## Screening crystals that contain selenium for a chosen maximum zone-centre phonon frequency without LO shift

The question is which of 12 crystals that contain selenium has a maximum zone-centre phonon frequency without LO shift of 191.9 cm⁻¹, within 10.0 cm⁻¹. The maximum zone-centre phonon frequency without LO shift is calculated for one candidate at a time with MACE-MPA-0 in MACE 0.3.16.

The mean atomic mass, known beforehand for all candidates, is given in the table below.

```
candidate	structure	mean atomic mass (u)
GaInSe3	R32	84.29
CaInAgSe3	Cm	83.28
BiSbSe4	Cmmm	107.77
KSe3Cl	R3m	62.29
Na2In2SeO3	Imm2	50.32
Cd4TeSeS2	C2/m	90.04
Sr3GeSe	P3m1	82.89
Cu2HgSiSe4	I-42m	83.96
CaPbSe2	R-3m	101.31
Mg4Se3S5	P1	41.20
In4CdAs4Se	R3m	95.03
Li2Pd3Se8S	R-3m	71.21
```

The choice of candidates is guided by earlier results for crystals that contain selenium, in which a higher mean atomic mass has mostly gone together with a lower maximum zone-centre phonon frequency without LO shift.

The search begins with BiSbSe4, for which the maximum zone-centre phonon frequency without LO shift is 165.4 cm⁻¹. The value falls short, so the next choice is CaPbSe2, whose mean atomic mass of 101.31 u is lower. Its result is 182.9 cm⁻¹. This crystal fits the requirement, so no further candidates need to be checked.